This search looked for the strain along [001] under uniaxial stress that brought the transverse strain of GaInN2 (Cm) to −0.64 %, with a tolerance of 0.07 %, using PET-OMat-S in UPET 0.3.1. Only the settings -3, -1.5, +1.5 and +3 % were available for the runs.

The search began at −3 %, which gave 0.72 %. At this point the result was too high. It is known that a crystal that is stretched in one direction usually shrinks across it. The search therefore moved to −1.5 %, which gave 0.35 %. The last two runs, joined by a straight line, pointed to about +2.5 %. At +3 %, the closest available setting, the result was −0.59 %. With the result within the tolerance around the target of −0.64 %, the search was complete after three runs.